## Finding a crystal with a target bulk modulus among crystals that contain germanium

Among 12 crystals that contain germanium, which has a bulk modulus of 258 GPa, within 7 GPa? To find out, we calculated the bulk modulus of one candidate at a time with PET-OMAD-S+D3(BJ) in UPET 0.3.1. The following table lists the volume per atom of each candidate, taken from earlier calculations.

```
candidate	volume per atom (Å³)
SiGe4SnN8 (Pm)	12.30
ZnGeN2 (R-3m)	9.26
GeSn5C6 (P31m)	14.90
HfSi2GeO8 (Pm)	9.22
Zn2SiGeSb4 (I-4)	26.58
Si2GeS6 (C2)	20.38
Si3GeSe4S4 (P1)	22.10
TiSiGeN4 (Pm)	11.83
Si4GeC5 (R3m)	10.46
MgGeN2 (I-42d)	11.54
Ti2Pt2SiGe (P-4m2)	16.44
Zn4SiGeSn2N8 (P1)	11.81
```

The choice is guided by earlier results for crystals that contain germanium: those with a larger volume per atom mostly have a lower bulk modulus. We started with Zn2SiGeSb4, which gives 57 GPa. The result falls short of the target, which points to a crystal with a smaller volume per atom. For MgGeN2, with 11.54 Å³, the value is 158 GPa. This is too low, so the next candidate should have a smaller volume per atom. We chose HfSi2GeO8, with a volume per atom of 9.22 Å³, which gives 261 GPa. With this result, the crystal is identified after three runs.